A search among crystals that contain antimony for a target Debye temperature

Calculations with PBEsol in VASP 6.6.1 are used to find, among 13 crystals that contain antimony, a crystal with a Debye temperature of 101.0 K, within 6.0 K. The candidates are treated one at a time. Values of the volume per atom, obtained in earlier calculations, are available for all candidates and are given below.

```
candidate     structure  volume per atom (Å³)
Mg2Ge2SbAs2P         C2                 25.36
AlGaIn2Sb3As       Amm2                 30.16
KZnSb          P6_3/mmc                 30.53
AlIn3SbAs3          R3m                 28.32
InAuSb2           P-4m2                 31.47
Be2SiSnSb4          I-4                 25.94
Ta3NbRu4Sb4       P-43m                 19.13
B4Sb2AsP           P3m1                 15.21
Ca2HgSb         Heusler                 26.93
Ca2MgCd3Sb4          Cm                 27.86
LiCdSb           P6_3mc                 23.58
ZrSb          rock salt                 24.13
YbMg2Sb2          P-3m1                 27.44
```

Among crystals that contain antimony, a larger volume per atom has generally been found to accompany a lower Debye temperature in earlier results. The selection of candidates is guided accordingly. For Mg2Ge2SbAs2P, the first crystal considered, the Debye temperature comes out as 272.2 K. The result is above the target, which points to a crystal with a larger volume per atom. For InAuSb2, with a volume per atom of 31.47 Å³, the value obtained is 99.6 K. With this result, the crystal sought has been found, the target of 101.0 K having been met after two runs.